Search among crystals of three elements for a wanted refractive index

Here the question is which of 9 crystals of three elements reaches a refractive index of 2.115 within 0.040, answered by calculating one candidate at a time with PBEsol in the unnamed plane-wave code. The band gap of each candidate, known from earlier calculations, is listed in the following table.

| candidate | band gap (eV) |
|---|---|
| Y2Ti2O7 (Fd-3m) | 2.86 |
| NbBO4 (I4_1/amd) | 2.75 |
| Al5GaAs6 (Pmm2) | 1.32 |
| ZrSi7C8 (Pm) | 1.50 |
| MgZnSe2 (P-4m2) | 1.76 |
| LaY3O6 (Cm) | 4.00 |
| LuVO4 (I4_1/amd) | 2.91 |
| TiSiO4 (F-43m) | 4.14 |
| BaSrO2 (P4/mmm) | 2.04 |

Since, for crystals of three elements, a larger band gap has mostly been found together with a lower refractive index, this trend served as a guide for the choice.

1. First in line is MgZnSe2, yielding 2.441.
2. Too high. A crystal with a larger band gap is chosen, NbBO4 (2.75 eV), and gives 2.434.
3. The value lies above the target. The search therefore moves to LuVO4, whose band gap of 2.91 eV is larger, and obtains 2.120.

Hence this crystal is the one being looked for, and no further candidates need to be examined.